SrBiIO2 (Cmcm): setting the volume per atom by changing the strain along [100] under uniaxial stress

This search looks for the strain along [100] under uniaxial stress at which the volume per atom of SrBiIO2 (Cmcm) comes to 21.91 Å³, within 0.01 Å³. Each run uses PBEsol+D3 in SIESTA. Only the values -1.5, -1, -0.5 and 0 % can be sampled in the calculations.

The search begins at -1.5 %, which gives 21.83 Å³. The value so far is too low. We know that stretching a crystal usually gives it more volume. The next run therefore used -0.5 %. It gave 21.91 Å³. This value is close enough to the target. The search is complete after two runs.